**Screening crystals of space group R-3m that contain arsenic by volume per atom**

Target: volume per atom of 24.7 Å³ ± 0.6 Å³ among 12 crystals of space group R-3m that contain arsenic. Candidates are calculated one by one with PBE in VASP 6.6.1. The table lists the mean atomic mass, known beforehand, for each candidate.

| candidate | mean atomic mass (u) |
|---|---|
| Sn3As | 108 |
| LuAlAs2 | 88 |
| Ca2AsF | 44 |
| SnAs2 | 90 |
| Mo2As | 89 |
| Nb3As2 | 86 |
| BiAsTe2 | 135 |
| Ge5As | 73 |
| NaAs3H4 | 31 |
| GaAlAs2 | 62 |
| Y2As | 84 |
| In3As | 105 |

Earlier results for crystals of space group R-3m that contain arsenic show that those with a higher mean atomic mass mostly have a larger volume per atom. This guides the choice of the next candidate.

1. The search starts at In3As, which gives a volume per atom of 37.9 Å³.
2. Above target. Next is Ca2AsF, with a lower mean atomic mass of 44 u: 22.7 Å³.
3. A straight line through the last two results puts the target at a mean atomic mass of about 52 u. Nearest remaining: GaAlAs2 (62 u), which gives 19.3 Å³.
4. GaAlAs2 went the wrong way despite its mean atomic mass, so the mean atomic mass alone does not decide. Continuing. To bring the value up, Y2As is chosen for its higher mean atomic mass (84 u). Result: 29.1 Å³.
5. Linear estimate: target near mean atomic mass 74 u. Ge5As, at 73 u, is closest among those left and gives 24.7 Å³.

This crystal is the one that was looked for, and the search ends.